Screening crystals of three elements for a chosen minimum direct gap

This search covers 15 crystals of three elements. The target is a minimum direct gap of 4.7 eV, within 0.2 eV, and each candidate gets its own PBE run in VASP 6.6.1.

Each candidate's mean atomic mass is given here:

| candidate | mean atomic mass (u) |
|---|---|
| Li3SbTe4 (I-42m) | 82 |
| Zn3Cd5Se8 (Cm) | 87 |
| TaInO4 (Cmc2_1) | 60 |
| Ag3PS3 (R3c) | 64 |
| SnIBr (P4/nmm) | 109 |
| K6AsP (P-6m2) | 43 |
| Zn3Cd4Se7 (Imm2) | 86 |
| AlB5N6 (P3m1) | 14 |
| MgZnO2 (P-4m2) | 30 |
| Mg5HgTe6 (P3m1) | 91 |
| Y12SiO20 (I23) | 43 |
| MgSbF5 (P2_1/c) | 34 |
| Cd3HgS4 (Pm) | 83 |
| GePbO2 (Cmc2_1) | 78 |
| SnPbAs2 (R3m) | 119 |

We use a trend from earlier results for crystals of three elements: where the mean atomic mass is higher, the minimum direct gap is mostly smaller. First candidate: Ag3PS3, with 1.8 eV. That falls short. A lower mean atomic mass should help, so we take AlB5N6 with 14 u. It yields 4.6 eV. This crystal fits, and the search is done after two runs.